## Adjusting pressure to reach a target volume per atom for La2O3 (P-3m1)

The aim here is to find the pressure for which La2O3 (P-3m1) has a volume per atom of 14.87 Å³, to within 0.04 Å³. Calculations were carried out with VASP 6.6.1 at the LDA level. Runs are available at 0, 2, 4, 6 and 8 GPa and at no other settings.

At 0 GPa, the calculated value is 15.55 Å³. The current value is too high. As pressure lowers the volume per atom, the appropriate next setting is 2 GPa, and this yields 15.31 Å³. The last two values, joined by a straight line, point to about 5.7 GPa. Since 6 GPa is the closest available setting, it was used next and gives 14.87 Å³. As this falls within the tolerance, the search stops, having taken three runs in total.